This run series determines the biaxial strain in the (100) plane at which the band gap of La2HSe2I (Pmm2) reaches 0.86 eV, within 0.01 eV. Each run is an HSE06@PBE calculation in GPAW. The structures used here come from a prior relaxation with PBEsol. Calculations are restricted to the settings -1, 0, +1 and +2 %.

The search starts at 0 %. The result is 0.94 eV.

Since the value is too high, the setting has to change. Which way to change it is unknown after one run. The run at +2 % gives 1.07 eV.

A linear estimate from the last two runs puts the target near −1.2 %. The closest setting that can be used is −1 %. It gives 0.86 eV.

This value lies within the tolerance. The search is complete after three runs.